**Screening crystals that contain tungsten by their formation energy**

We have 14 crystals that contain tungsten. We want one with a formation energy of 0.576 eV/atom, give or take 0.080 eV/atom. Each candidate is calculated separately with PBEsol in VASP. We already know the mean atomic mass of each candidate. They are shown in the table below.

| candidate | mean atomic mass (u) |
|---|---|
| WO2 (P4_2/mnm) | 72 |
| Al5W (P6_322) | 53 |
| TiAl2W (Cmmm) | 71 |
| Nb2W5 (C2/m) | 158 |
| CrRh10W (Cm) | 105 |
| Nb3Pd4WSi4 (Pm) | 83 |
| WMoN2 (Pmm2) | 77 |
| W2MoC3 (Cm) | 83 |
| NiWMo (P3m1) | 113 |
| Ru3WO8 (Pmmm) | 51 |
| Hf2Ta2WC5 (Imm2) | 96 |
| InW3 (Fm-3m) | 167 |
| TiCo4Ir2W (Amm2) | 106 |
| Mn3WO6 (R-3) | 44 |

Earlier results for crystals that contain tungsten show a trend. Those with a higher mean atomic mass mostly have a higher formation energy. We use this to guide our choice.

We start with WMoN2. The calculation gives −0.425 eV/atom. The result is below what we want. We turn to NiWMo, which has a higher mean atomic mass of 113 u. Its calculation gives 0.283 eV/atom. The target is higher than this. We move to a crystal with a higher mean atomic mass. That is Nb2W5, at 158 u. The result is −0.067 eV/atom. The result for Nb2W5 moved away from the target. This goes against the rule of thumb. So the mean atomic mass is not all that counts. We continue the search. Because the last result was too low, InW3, with a higher mean atomic mass of 167 u, was calculated next and gave 0.572 eV/atom. This crystal fits. The search is over.